For Ti2SiC (R-3m), the biaxial strain in the (0001) plane is sought at which a density of 4.265 g/cm³ is obtained, with a tolerance of 0.009 g/cm³. All runs were carried out with SevenNet-l3i5 in SevenNet 0.13.0. The set of settings for which runs are possible is limited to -1.6, -0.8, 0, +0.8 and +1.6 %.

At 0 %, a value of 4.345 g/cm³ is obtained.

The last value was found to be too high. This points to the side of +0.8 %, because stretching a crystal usually lowers its density, and a value of 4.301 g/cm³ was obtained with that setting.

The straight line through the two latest values crosses the target at roughly +1.45 %. Accordingly, +1.6 % is chosen as the nearest available setting, and 4.260 g/cm³ is obtained.

The result therefore agrees with the target of 4.265 g/cm³ within the tolerance, so no further runs were made. In total, three runs were required.

For reference, the full sequence of runs is provided in the table that follows.

<table>
<tr><th>strain (%)</th><th>density (g/cm³)</th></tr>
<tr><td>0</td><td>4.345</td></tr>
<tr><td>0.8</td><td>4.301</td></tr>
<tr><td>1.6</td><td>4.260</td></tr>
</table>